### Choosing the strain along [100] under uniaxial stress to tune the minimum direct gap of ZnCdW2O8 (P2)

Using SIESTA and PBE, we sought the strain along [100] under uniaxial stress at which the minimum direct gap of ZnCdW2O8 (P2) comes to 2.941 eV, with a tolerance of 0.004 eV. We can run at -1.2, 0, +1.2 and +2.4 % and at no other setting.

The first run, at 0 %, gives 2.907 eV. The value is too low. With only one point, the direction is unclear, so we try -1.2 %, which gives 2.874 eV. A linear estimate from the last two runs puts the target at about +1.2 %, so we run the closest setting, +1.2 %, and get 2.940 eV. The result is within tolerance, which ends the search after three runs.